Goal: among 10 crystals of three elements, one with a longitudinal speed of sound of 3.662 km/s, within 0.100 km/s. The longitudinal speed of sound is calculated per candidate with PET-OMat-S in UPET 0.3.1.

Previous calculations provide the mean nearest-neighbour distance of each candidate. The table lists them.

```
candidate,structure,mean nearest-neighbour distance (Å)
Sr2PH,P3m1,2.7213
ScInN2,C2/m,2.2768
Ga3P2N,P3m1,2.1794
Sc5In2N7,I-4m2,2.1265
HfTi7N8,P2/m,2.1245
MnGa4Ir3,Im-3m,2.6226
CoNiMo6,Pm-3,2.5038
Fe2PI,R-3m,2.4080
Ti2CuMo,Heusler,2.6964
PdPtSi2,Pm,2.4397
```

The search is guided by earlier results for crystals of three elements: where the mean nearest-neighbour distance is larger, the longitudinal speed of sound is mostly lower.

The search begins with Ti2CuMo, which gives 5.563 km/s. We need a lower value and therefore a larger mean nearest-neighbour distance. The next candidate, Sr2PH (2.7213 Å), yields 3.725 km/s. The result matches the target of 3.662 km/s, so this is the crystal sought. The search ends after two runs.